Our candidates are 14 crystals of two elements. The goal is a maximum zone-centre phonon frequency without LO shift of 971.93 cm⁻¹, within 30.00 cm⁻¹. Each calculation uses BLYP in VASP 6.6.1 and covers one crystal.

Here is the volume per atom of each candidate, as found in earlier calculations.

```
candidate            volume per atom (Å³)
SiGe (Pmma)                        23.209
AlSb (wurtzite)                    31.739
LiCl (rock salt)                   17.818
AlN (wurtzite)                     10.829
Li2O (antifluorite)                 8.375
AlSb (zinc blende)                 31.736
ZnS (zinc blende)                  21.280
SiC (Pmma)                         11.264
WB2 (P6/mmm)                        9.226
MnB2 (P6/mmm)                       7.841
AlRu (CsCl type)                   14.057
AlP (wurtzite)                     21.536
TaB2 (P6/mmm)                       9.541
VRh (CsCl type)                    14.773
```

Earlier results for crystals of two elements show that those with a larger volume per atom mostly have a lower maximum zone-centre phonon frequency without LO shift. We use this to guide the choice.

1. We begin with AlSb (wurtzite) and get 298.33 cm⁻¹.
2. That is too low. So next we pick a crystal with a smaller volume per atom: SiC, at 11.264 Å³. It gives 963.86 cm⁻¹.

SiC gives 963.86 cm⁻¹. That meets the target of 971.93 cm⁻¹. It took two runs.